**Target mean nearest-neighbour distance in crystals of four elements**

The question is which of 10 crystals of four elements has a mean nearest-neighbour distance of 2.6075 Å, within 0.0200 Å. The mean nearest-neighbour distance is calculated with PBEsol in VASP, one candidate after the other. The mean atomic mass is already known for each candidate:

| candidate | structure | mean atomic mass (u) |
|---|---|---|
| Zr2Nb2C3N | R-3m | 52.29 |
| CsTlP2S6 | Imm2 | 59.16 |
| Ge6Sn2TeSe7 | Pm | 84.60 |
| TiNbSi3Ge | C222 | 49.61 |
| HfVSiGe | Pmm2 | 82.54 |
| BaTlSiH | P3m1 | 92.70 |
| Li2Cu2TeSe | P4mm | 57.92 |
| Zr2TiNiSi4 | Pm | 50.17 |
| SrAl2SnO6 | P4/mmm | 35.63 |
| MgZnCo4O8 | F-43m | 32.39 |

In earlier results for crystals of four elements, the mean atomic mass and the mean nearest-neighbour distance mostly rise together. A higher mean atomic mass points to a larger mean nearest-neighbour distance. This guides the search.

The first candidate is Ge6Sn2TeSe7. Its mean nearest-neighbour distance comes out as 2.7009 Å.

This is too high. So a crystal with a lower mean atomic mass is next: CsTlP2S6, with 59.16 u. It gives 2.2923 Å.

Linear estimate: a mean atomic mass of about 78.78 u. Nearest remaining candidate: HfVSiGe (82.54 u). Result: 2.6167 Å.

HfVSiGe meets the target of 2.6075 Å, with 2.6167 Å. The search took three runs.